# Uniaxial stress of Al2SeS (Pmn2_1) as a function of strain along [001] under uniaxial stress

This record follows a search for the strain along [001] under uniaxial stress that brings the uniaxial stress of Al2SeS (Pmn2_1) to -0.195 GPa, within 0.040 GPa. All runs used PBE in VASP 6.6.1. Results can be looked up for the settings -1, -0.5, +0.5 and +1 %, but not for any intermediate setting.

Starting at -1 %, we obtain -0.381 GPa. The value so far is too low. Since more stretching needs more tensile stress, the next run moves to +0.5 %, which gives 0.192 GPa. A straight line through the last two runs reaches the target at about -0.51 %. The nearest setting available is -0.5 %, which gives -0.191 GPa. That is close enough to the target of -0.195 GPa, and the search ends after three runs.